This section searches for the biaxial strain in its plane that gives NbSe2 (single layer) a maximum zone-centre phonon frequency without LO shift of 302.50 cm⁻¹, with a tolerance of 2.00 cm⁻¹. All runs use PBE, as implemented in GPAW. The available settings are limited to -2.4, -1.2, 0, +1.2 and +2.4 %.

A first calculation at 0 % gives 285.93 cm⁻¹. Being below the target, this result alone does not show which way to move. A run at +2.4 % gives 268.09 cm⁻¹.

A linear estimate from the last two runs places the target near -2.2 %. The closest setting that can be run is -2.4 %, and it gives 301.68 cm⁻¹. With this result inside the tolerance, the search is complete after three runs.